### Selection of a crystal with a target density from crystals that contain scandium

Among 11 crystals that contain scandium, a crystal is sought whose density equals 4.416 g/cm³ to within 0.090 g/cm³. Candidates are calculated one after the other with LDA in CP2K.

The known mean atomic masses of the candidates are listed in the table below.

| candidate | structure | mean atomic mass (u) |
|---|---|---|
| ScAlIn2O6 | P-6m2 | 39.8 |
| Sc3AlN4 | C2/m | 27.2 |
| Y6ScAlN8 | C2/m | 44.8 |
| YScGaN3 | Cm | 40.9 |
| ScB2As3 | P-3m1 | 48.6 |
| Sc2AlGaO6 | R3 | 28.3 |
| Sc2Sb2Te3Se3 | Pm | 95.3 |
| ScAl3N4 | Cm | 22.7 |
| ScAl2GaN4 | P-42m | 28.1 |
| ScBiTe2S | R3m | 108.2 |
| Sc4Te3Se3 | Cm | 80.0 |

In earlier results for crystals that contain scandium, the mean atomic mass and the density mostly rise together: a higher mean atomic mass goes with a higher density. This is used to select candidates.

1. A first calculation for Sc4Te3Se3 yields 5.789 g/cm³.
2. Since the value is too high, a candidate with a lower mean atomic mass follows, namely ScAlIn2O6 with 39.8 u. The calculation gives 5.686 g/cm³.
3. This is too high, so a crystal with a lower mean atomic mass is taken next: ScAl3N4, whose mean atomic mass is 22.7 u. It gives 3.425 g/cm³.
4. A straight line through the last two results puts the target at a mean atomic mass of about 30.2 u. Of the remaining candidates, Sc2AlGaO6 comes nearest (28.3 u), and it gives 4.728 g/cm³.
5. A straight line through the last two results puts the target at a mean atomic mass of about 27.0 u. Sc3AlN4 comes nearest among those left, at 27.2 u. It gives 4.422 g/cm³.

Having reached the target after five runs, the search ends with this crystal.